The task is to find which of 9 crystals with the spinel structure that contain oxygen has a band gap of 3.0 eV, within 0.1 eV. We calculate the band gap one candidate at a time with PBEsol in SIESTA. The crystal structures come from an earlier relaxation with PBE. The table below lists the known mean atomic mass of each candidate.

| candidate | mean atomic mass (u) |
|---|---|
| Sc2ZnO4 | 31.3 |
| MgGa2O4 | 32.5 |
| ZnAl2O4 | 26.2 |
| Ni2CuO4 | 35.0 |
| GeNi2O4 | 36.3 |
| ZnGa2O4 | 38.4 |
| MgIn2O4 | 45.4 |
| HfFe2O4 | 50.6 |
| TiFe2O4 | 31.9 |

Earlier results for crystals with the spinel structure that contain oxygen show that a higher mean atomic mass mostly goes with a smaller band gap. This guides the choice of the next candidate. First, TiFe2O4 yields 0.0 eV. Below target. Next comes ZnAl2O4, with a lower mean atomic mass (26.2 u), and the result is 3.9 eV. The result exceeds the target. We move to a higher mean atomic mass and take Sc2ZnO4 (31.3 u), which yields 3.0 eV. That value meets the target, which identifies this crystal and ends the search.